Which biaxial strain in the (001) plane gives SnPb2SeS2 (I4/mmm) the mean nearest-neighbour distance we want

This search looks for the biaxial strain in the (001) plane that gives SnPb2SeS2 (I4/mmm) a mean nearest-neighbour distance of 2.9279 Å, within 0.0004 Å. All runs use PBEsol in VASP 6.6.1. Runs can only be done at the following settings: -0.75, 0, +0.75 and +1.5 %.

Starting at 0 %, we get 2.9213 Å.

We know that stretching a crystal usually moves its atoms apart. With the current value too low, that points toward +0.75 %, which comes out at 2.9272 Å.

Right direction, but still short of the target. We continue to +1.5 % and get 2.9281 Å.

The target of 2.9279 Å is met within the tolerance, and the search ends here.